Formation energy as a criterion for choosing among crystals of space group Cmmm

Among 12 crystals of space group Cmmm, one is sought whose formation energy equals -1.484 eV/atom to within 0.090 eV/atom. Candidates are calculated in turn with HSE06, using the unnamed plane-wave code.

The candidates, together with their known mean atomic mass, are as follows:

```
candidate	mean atomic mass (u)
AlWO4	45.8
Zr3TaC4	62.8
Al7Ir	47.6
Al3Au5	133.2
Ba3Ni	117.7
Ti4C3O	30.4
VMoGe4	72.9
Hf2NbN	116.0
HfTi2N	72.1
Bi4TeSO4	106.0
Sb4TeSO4	71.1
LuWO4	70.5
```

Earlier results for crystals of space group Cmmm show that those with a higher mean atomic mass mostly have a higher formation energy. This guides the choice of candidates.

Ba3Ni is calculated first and gives 0.038 eV/atom. This is too high, so a crystal with a lower mean atomic mass is taken next: Zr3TaC4, whose mean atomic mass is 62.8 u. It gives -0.990 eV/atom. According to a linear estimate, a mean atomic mass of approximately 36.4 u should meet the target. The nearest of the remaining crystals is Ti4C3O, whose mean atomic mass is 30.4 u, and the calculation gives -1.489 eV/atom. The search thus ends with this crystal, whose value matches the target of -1.484 eV/atom within the tolerance.